BiFeO3 (P4mm): finding the strain along [110] under uniaxial stress that gives the wanted volume per atom

Our target is a volume per atom of 13.16 Å³ for BiFeO3 (P4mm), within 0.01 Å³. We vary the strain along [110] under uniaxial stress and calculate each setting with rev-vdW-DF2 in VASP 6.6.1. We restrict the search to -1.2, 0, +1.2 and +2.4 %, since the setup allows runs at these settings only.

Our first run uses 0 % and returns 13.11 Å³. The result so far is too low. Since stretching a crystal usually gives it more volume, the search moves to +2.4 %, which gives 13.20 Å³. By a linear estimate, the target lies at about +1.3 %. The run at +1.2 %, the nearest available setting, gives 13.16 Å³. This falls within the tolerance, which completes the search in three runs.

The next table summarizes all runs described above, in the order in which we carried them out.

| strain (%) | volume per atom (Å³) |
|---|---|
| 0 | 13.11 |
| 2.4 | 13.20 |
| 1.2 | 13.16 |